Which of the 12 crystals of space group I4/mmm has a density of 6.10 g/cm³? A result within 0.40 g/cm³ is accepted, and the density is obtained for each candidate separately from revPBE calculations in GPAW.

For all candidates, the mean atomic mass is known in advance. The values are as follows.

```
candidate  mean atomic mass (u)
W2Ge                     146.77
CoPt2Si6                  68.62
TiW2                     138.52
ZnCu2                     64.16
MoGe2                     80.40
LaCo2Si2                  62.59
Hf2Pd                    154.47
TaW2                     182.88
Sn                       118.71
Co2PtSi6                  53.50
NbW2                     153.53
Al2Mo                     49.97
```

Earlier results for crystals of space group I4/mmm show that those with a higher mean atomic mass mostly have a higher density. This is used to guide the choice of the next candidate. A first calculation is made for W2Ge, giving 15.47 g/cm³. As the result is too high, Al2Mo is taken next, its mean atomic mass of 49.97 u being lower. The calculation gives 5.30 g/cm³. If the last two results are joined by a straight line, the target corresponds to a mean atomic mass of roughly 57.58 u. Among those not yet calculated, Co2PtSi6 (53.50 u) is nearest, and the result is 6.27 g/cm³. Since the target of 6.10 g/cm³ is met within the tolerance, this crystal is taken as the answer.